Using PET-OMat-S in UPET 0.3.1, we search for the strain along [001] under uniaxial stress that gives Ni2Pt2Si3Ge (Pm) a volume per atom of 14.18 Å³, within 0.01 Å³. At settings other than 0, +1.2, +2.4 and +3.6 %, no runs could be done.

We start at 0 %, which gives 14.06 Å³.

Up to this point the value was too low. It is known that stretching a crystal usually gives it more volume, so the search moved to +1.2 % and obtained 14.12 Å³.

The last two runs give a linear estimate of about +2.4 %. The nearest setting to this is +2.4 %, where the result is 14.18 Å³.

This is within the tolerance, so the search ended after three runs.

The following table gives every run from this section in the order of calculation.

| strain (%) | volume per atom (Å³) |
|---|---|
| 0 | 14.06 |
| 1.2 | 14.12 |
| 2.4 | 14.18 |